The task is to find, among 8 films that contain titanium, one whose electron affinity equals 4.9 eV within 0.1 eV. Each candidate is calculated in turn with the unnamed code at the r2SCAN+D3(BJ)-ATM level.

The table below lists the candidates together with their band gap, as obtained in earlier calculations.

```
candidate             crystal structure                    film  band gap (eV)
SrCaTi2O6(100)                        –   8 Å, O at the surface           2.86
Sr2ZrTiO6(100)                     I4/m                   5.6 Å           4.07
TiZnO3(10-11)                       R-3                  16.7 Å           3.24
TiO2(101)                      I4_1/amd                  14.0 Å           2.77
Sr3Ca3Ti6Se4O14(100)                  –  8 Å, Se at the surface           1.18
Li2TiF6(001)                   P4_2/mnm                  18.1 Å           5.14
Sr3Ca3Ti6S4O14(100)                   –   8 Å, S at the surface           1.63
SrTiO3(100)                      I4/mcm                   5.6 Å           3.55
```

For films that contain titanium, a smaller electron affinity has mostly been found together with a larger band gap in earlier results, and candidates are chosen on this basis.

The first candidate is Sr3Ca3Ti6Se4O14(100), and its electron affinity comes out as 5.9 eV.

Since the result is too high, a larger band gap is required. The candidate Sr3Ca3Ti6S4O14(100) (1.63 eV) gives 5.7 eV.

A straight line through the last two results puts the target at a band gap of about 3.43 eV. Of the remaining candidates, SrTiO3(100) comes nearest (3.55 eV) and gives 2.2 eV.

The value falls short of the target. Next, TiO2(101) is chosen for its smaller band gap (2.77 eV), and 5.0 eV is obtained.

The target, 4.9 eV, is met by this crystal, which is therefore the one sought.